The task is to find which of 9 crystals that contain germanium has a minimum direct gap of 3.449 eV, within 0.100 eV. The minimum direct gap is calculated for one candidate at a time, with LAK in VASP. The geometries were not relaxed in these runs. They had been relaxed with PBE before.

Each candidate's mean atomic mass is given in the following table.

| candidate | mean atomic mass (u) |
|---|---|
| SiGeO4 (C222_1) | 27.5 |
| Zn2GeSnO6 (R3) | 41.8 |
| Ge3N4 (P31c) | 39.1 |
| SiGeSnO6 (P2) | 35.0 |
| Si3Ge13 (Cm) | 64.3 |
| SiGe5N8 (Pm) | 35.9 |
| MgGeN2 (Pna2_1) | 31.2 |
| CdGePN (P3m1) | 57.5 |
| ZrSi4Ge5 (R3m) | 56.7 |

Earlier results for crystals that contain germanium show a trend. Those with a higher mean atomic mass mostly have a smaller minimum direct gap. This guides the choice. The rule applies only to crystals that contain germanium.

Ge3N4 is calculated first. Its minimum direct gap is 2.887 eV. The value falls short. A lower mean atomic mass should help. SiGeSnO6 has 35.0 u and gives 3.354 eV. This is the crystal sought. The search is complete.